At which pressure does the density of CoRu7 (Im-3m) attain 12.15 g/cm³, within a tolerance of 0.02 g/cm³? This question is addressed by PBEsol calculations in VASP 6.6.1. Calculations could be carried out only at 0, 2.5, 5, 7.5 and 10 GPa.

The first run, at 10 GPa, gives 12.24 g/cm³. The value obtained so far is too high. Since pressure raises the density, the next run used 5 GPa, which gave 12.06 g/cm³.

The straight line through the preceding two runs meets the target at roughly 7.5 GPa. At the nearest available setting, 7.5 GPa, the result is 12.15 g/cm³. The result agrees with the target of 12.15 g/cm³ within the tolerance, which concludes the search.

All runs described above are collected in the table below, in chronological order.

| pressure (GPa) | density (g/cm³) |
|---|---|
| 10 | 12.24 |
| 5 | 12.06 |
| 7.5 | 12.15 |